## Finding the biaxial strain in the (001) plane at which Si2SnC3 (I-4m2) reaches the wanted minimum direct gap

The question here is at which biaxial strain in the (001) plane the minimum direct gap of Si2SnC3 (I-4m2) reaches 2.62 eV, within 0.01 eV. I answered it with HSE06@PBE calculations in GPAW. The crystal structures were relaxed beforehand with a different method, PBEsol. Keep in mind that we can run it at -2.4, -1.2, 0, +1.2 and +2.4 %, and at no other setting.

I started at 0 %, which gave 2.64 eV. This is above the target, but a single run doesn't show which way to move. A second run at -2.4 % gave 2.68 eV. The linear estimate from the two latest runs is about +1.2 %. At +1.2 %, the nearest setting available, the result was 2.62 eV. That meets the target within the tolerance, so there was no need to go further. In all, the search used three runs.

The runs described so far are listed below in the order they were made.

\begin{tabular}{lr}
\hline
strain (\%) & minimum direct gap (eV) \\
\hline
0 & 2.64 \\
-2.4 & 2.68 \\
1.2 & 2.62 \\
\hline
\end{tabular}